This memo sets out a search among 14 crystals of two elements for a Young's modulus of 65.62 GPa within 9.00 GPa, calculating one candidate at a time with PBE in VASP 6.6.1.

Previous calculations provide the mean nearest-neighbour distance for each candidate, as follows.

| candidate | mean nearest-neighbour distance (Å) |
|---|---|
| V2W (cubic Laves) | 2.6125 |
| AlIn (R-3m) | 3.1067 |
| GaNi3 (Cu3Au type) | 2.5348 |
| CdS (P6_3mc) | 2.5703 |
| ZnTe (rock salt) | 2.8856 |
| CeS (rock salt) | 2.8405 |
| MgAl (WC type) | 3.0103 |
| NiCu3 (Cu3Au type) | 2.5445 |
| NbC (zinc blende) | 2.0944 |
| In2O3 (P-3m1) | 2.1809 |
| FeSi (P2_13) | 2.2773 |
| SrCd (CsCl type) | 3.5261 |
| Ni3Rh (Cu3Au type) | 2.5586 |
| SiO2 (P3_221) | 1.6255 |

The selection draws on earlier results for crystals of two elements, in which a larger mean nearest-neighbour distance has mostly been accompanied by a lower Young's modulus.

We began with NbC, which gives 184.28 GPa. Since the value is too high, the search moves to a larger mean nearest-neighbour distance and takes V2W (2.6125 Å), which yields 253.56 GPa. The result for V2W moved away from the target, contrary to the rule of thumb, so the mean nearest-neighbour distance is not the only factor at work. Being too high, this points towards a larger mean nearest-neighbour distance. The candidate AlIn, with a mean nearest-neighbour distance of 3.1067 Å, gives 15.40 GPa. The straight line through the two latest results meets the target at a mean nearest-neighbour distance of about 3.0025 Å. Among the remaining crystals MgAl, with 3.0103 Å, is closest, and its result is 56.85 GPa. This is the crystal sought, and the search ends after four runs.